The task is to pick, from 10 crystals that contain zirconium, a crystal whose formation energy is -1.036 eV/atom, give or take 0.100 eV/atom. Each candidate is calculated in turn with PBEsol, using ABINIT. The following table gives the mean atomic mass of each candidate. These values are known before the search begins.

```
candidate   structure  mean atomic mass (u)
ZrHfTi2N4          Cm                    53
Zr3HfTi2N6      P-3m1                    53
Sr2ZrHfO6        I4/m                    54
ZrNiRuSi2       I-4m2                    61
Zr2Si3GeN8        R3m                    32
Zr3HfSe8        P-43m                    90
ZrWTe8           P422                   130
BaCaZr2O6          Pm                    46
ZrPt2Si2       I4/mmm                   108
Ba2ZrTiO6        P4mm                    51
```

Earlier calculations on crystals that contain zirconium show a trend that guides our choice: crystals of this kind with a higher mean atomic mass mostly have a higher formation energy.

Our first choice is ZrHfTi2N4, and the calculation gives -1.927 eV/atom. Too low, so next comes Zr3HfSe8 with a higher mean atomic mass of 90 u, giving -1.101 eV/atom. This time the result is -1.101 eV/atom for Zr3HfSe8, and that meets the target. In total we needed two runs.